### Maximum zone-centre phonon frequency without LO shift across crystals that contain lanthanum: finding a match to the target

The search covers 14 crystals that contain lanthanum, looking for a maximum zone-centre phonon frequency without LO shift of 136 cm⁻¹ within 20 cm⁻¹, and each candidate is calculated individually with PET-OMat-S in UPET.

The table below lists the bulk modulus for each candidate, taken from earlier calculations.

| candidate | structure | bulk modulus (GPa) |
|---|---|---|
| Ba2LaVO6 | I4/m | 122.65 |
| Ba2LaFeO6 | Fm-3m | 100.14 |
| RbLaV2O6 | Fm-3m | 167.64 |
| LaAg2 | P6/mmm | 49.77 |
| LaRu3Pb2 | P6/mmm | 120.06 |
| La2AlNiO6 | P4/mmm | 174.07 |
| La2ZnCu2Sn | Pc | 50.63 |
| LaGa5Pt | P4/mmm | 73.02 |
| LaNdBi2 | R-3m | 47.87 |
| KLaTeS | R3m | 29.46 |
| LaCoAgSi2 | I-4m2 | 103.38 |
| CsLaCl4 | R-3m | 21.13 |
| LaYAl2Si2 | Imm2 | 80.08 |
| La3ScAl2O9 | P4/mmm | 177.34 |

The choice of candidates is guided by earlier results for crystals that contain lanthanum, in which a higher bulk modulus has mostly gone together with a higher maximum zone-centre phonon frequency without LO shift.

1. First up is LaRu3Pb2, with a result of 219 cm⁻¹.
2. As the result lies above the target, the search continues with LaCoAgSi2, where the bulk modulus is lower at 103.38 GPa, and obtains 337 cm⁻¹.
3. For LaCoAgSi2 the value went the wrong way despite the rule of thumb, which shows that the bulk modulus alone does not decide the outcome. Even so, the search goes on. As the result lies above the target, the search continues with LaAg2, where the bulk modulus is lower at 49.77 GPa, and obtains 141 cm⁻¹.

This crystal fits the requirement, so no further candidates need to be checked.